The mean nearest-neighbour distance of Ge (R-3) was to be brought to 2.539 Å, within 0.001 Å, by choice of the biaxial strain in the (0001) plane. The runs used PBE in CP2K 2026.2. No runs were possible between or beyond the listed settings, which were 0, +1, +2 and +3 %.

The search began at 0 %, which gave 2.521 Å. The next setting, +1 %, was chosen on the side indicated by the fact that stretching a crystal usually moves its atoms apart, as the value so far was too low. It gave 2.530 Å. From the last two runs, a linear estimate pointed to about +2.0 %. At +2 %, the nearest setting available, the result was 2.539 Å. This was close enough to 2.539 Å, and the search was closed after three runs.